The lattice parameter c of YB2 (P6/mmm) is to be brought to 3.83 Å, within 0.01 Å, by choosing the pressure. Calculations use MACE-MPA-0 in MACE 0.3.16. Only the settings 0, 3, 6 and 12 GPa are available for calculation.

The first run, at 0 GPa, gives 3.88 Å. The search has so far given a value that is too high. We used the fact that pressure usually shortens the lattice parameters to choose the next setting. That setting is 3 GPa. The result is 3.86 Å.

Drawing a straight line through the last two runs gives about 7.5 GPa. At 6 GPa, the nearest available setting, the result is 3.84 Å. The target is met within the tolerance. The search ends with this run.

The table below summarizes the runs described above in their original sequence.

```
pressure (GPa)  c (Å)
0                3.88
3                3.86
6                3.84
```